# Finding the thickness of a film with (110) faces at which ZnSe (zinc blende) reaches a target ionisation energy

This section determines which thickness of a film with (110) faces brings the ionisation energy of ZnSe (zinc blende) to 5.652 eV within 0.006 eV, using PBEsol in Quantum ESPRESSO 7.5. Calculations are available only at 4, 8, 11.9 and 15.9 Å.

At 4 Å, the starting point, the value is 5.786 eV. A value that is too high at the extreme setting of the range leaves only one direction open. The search continued with 11.9 Å and obtained 5.666 eV. The result approached the target but did not reach it. A further step to 15.9 Å gives 5.651 eV. The result is close enough to 5.652 eV to lie within the tolerance, so the search stops here.